## Selecting from crystals that contain chromium by maximum atomic spin moment

Which of 10 crystals that contain chromium has a maximum atomic spin moment of 1.899 μB, within 0.050 μB? We calculate the maximum atomic spin moment for one candidate at a time, with LDA in SIESTA. We already know the mean nearest-neighbour distance of every candidate from earlier calculations. Here they are.

```
candidate,structure,mean nearest-neighbour distance (Å)
Cr2SiGeTe6,R3,2.55
CrCdS2,R3m,2.37
CrBiO3,R3c,2.03
CrCdTe2,R3m,2.68
VCrTe4,P2/m,2.66
TiCrO3,R3c,1.94
MnCr3Te4,P2/m,2.73
NbCrSe4,Cmmm,2.46
CrAuS2,R-3m,2.31
MnCr3Se4,P2/m,2.54
```

The choice follows a trend from earlier results for crystals that contain chromium: a larger mean nearest-neighbour distance mostly comes with a larger maximum atomic spin moment.

The first candidate is MnCr3Te4. Its maximum atomic spin moment comes out as 3.479 μB. Too high. CrBiO3 has a smaller mean nearest-neighbour distance, 2.03 Å. Its result is 2.421 μB. The result lies above the target. The next candidate needs a smaller mean nearest-neighbour distance. We take TiCrO3 (1.94 Å) and get 1.885 μB. This is the crystal we are looking for, so the search ends.